Biaxial strain in the (001) plane as a control on the in-plane stress of Al2In4SbAs5 (Cm)

The task was to find the biaxial strain in the (001) plane that brought the in-plane stress of Al2In4SbAs5 (Cm) to −0.6 GPa, within 0.1 GPa. Calculations were done with PET-OMat-S+D3(BJ) in UPET 0.3.1. The search was limited to the settings for which runs were possible, namely -1.5, -0.75, +0.75 and +1.5 %.

The search began at +0.75 %, with a result of 0.6 GPa. The value was too high. Since more stretching needs more tensile stress, the next run used −1.5 %, which gave −1.2 GPa. Following a straight line through the previous two runs to about −0.75 %, we ran at the nearest setting, −0.75 %, and obtained −0.6 GPa. It was within the tolerance, so the search stopped there.